We want the strain along [001] under uniaxial stress at which SrS (rock salt) has a transverse strain of −0.057 %, to within 0.010 %. The runs use optB86b-vdW in VASP. The available settings are -1, -0.5, +0.5 and +1 %. There are no runs at any other setting.

The first run is at −1 % and gives 0.121 %. We know that a crystal that is stretched in one direction usually shrinks across it. With the current value too high, that points to −0.5 %, and the run there gives 0.060 %.

A linear estimate from the last two runs gives about +0.46 %. The closest available setting is +0.5 %, and it gives −0.060 %. That is close enough to −0.057 %, within the tolerance, so the search ends after three runs.